We look for the share of S replaced by Se that gives VCu3S4 (P-43m) a lattice parameter a of 5.598 Å, within 0.010 Å, using PBE calculations in VASP. You may choose from 0, 25, 50, 75 and 100 %, and no other settings are possible.

A first calculation at 0 % yields 5.435 Å. Since the starting setting was an extreme one and its result came out too low, the search can only move in one direction. Trying 25 % gives 5.487 Å.

Taking a straight line through the last two points, the target falls at about 78 %. Running at the nearest setting, 75 %, gives 5.594 Å. That is close enough to 5.598 Å to lie within the tolerance, so the search stops after three runs.